The aim of this search is the share of Ga replaced by In that brings the film height of GaSe (single layer) to 5.729 Å within 0.030 Å. All runs use PBEsol in GPAW 26.7.0. I can only run calculations at the following settings: 0, 33.3, 66.7, 83.3 and 100 %.

My first calculation was at 0 %. The result is 5.300 Å. First run: extreme setting, value too low. Remaining settings lie on one side. Run at 33.3 % gives 5.444 Å. On a linear estimate through the last two runs, the target lies at about 99 %. I used 100 %, the nearest available, and obtained 5.870 Å. The linear estimate from the last two runs is about 78 %. At 83.3 %, the nearest setting I can use, the result is 5.723 Å. With that, the target of 5.729 Å is met within the tolerance, after four runs in total.